# A target maximum zone-centre phonon frequency without LO shift among crystals that contain copper

We search 11 crystals that contain copper for a maximum zone-centre phonon frequency without LO shift of 576.3 cm⁻¹, within 20.0 cm⁻¹, running MACE-MPA-0+D3(BJ) in MACE 0.3.16 for one candidate at a time.

Earlier calculations give the following values of bulk modulus for the candidates:

```
candidate          bulk modulus (GPa)
CuInS2 (R-3m)                    65.0
CdCu2GeTe4 (I-4)                 48.0
Ga2InCuO4 (P-6m2)               143.8
InCuSeS (Cc)                     66.3
In2Cu2TeS3 (C2)                  63.4
GaCu2BS4 (I-4)                   99.2
CuAgCl2 (P4/mmm)                 55.1
ScInCu2O4 (C2/m)                129.6
La2YCu3O6 (C2/m)                109.6
KTiCuN2 (P-4m2)                  84.7
CuSiBiS (R3m)                    64.2
```

For crystals that contain copper, earlier results show that the maximum zone-centre phonon frequency without LO shift is mostly higher where the bulk modulus is higher. We let this guide the search. The first candidate is In2Cu2TeS3, with a maximum zone-centre phonon frequency without LO shift of 300.4 cm⁻¹. Because the result is too low, La2YCu3O6 is calculated next. Its bulk modulus of 109.6 GPa is higher, and it yields 649.4 cm⁻¹. The linear estimate from the last two results points to a bulk modulus near 99.9 GPa. The nearest remaining crystal is GaCu2BS4 (99.2 GPa), which gives 567.4 cm⁻¹. The value is within the tolerance, so the search ends with this crystal after three runs.